The task: find the biaxial strain in the (001) plane at which Sr2TiNbO6 (P4/mmm) has a density of 5.400 g/cm³, within 0.010 g/cm³. We calculate with PBE in Quantum ESPRESSO. We restrict the search to -3, -2, -1 and 0 %, since these are the only settings at which a run is possible.

We start with 0 % and obtain 5.324 g/cm³.

The value so far is too low. Since stretching a crystal usually lowers its density, we move to -1 %, which gives 5.401 g/cm³.

With this value inside the tolerance, the search is complete after two runs.

Between the runs, an interpolation places exactly 5.400 g/cm³ at about -0.99 %.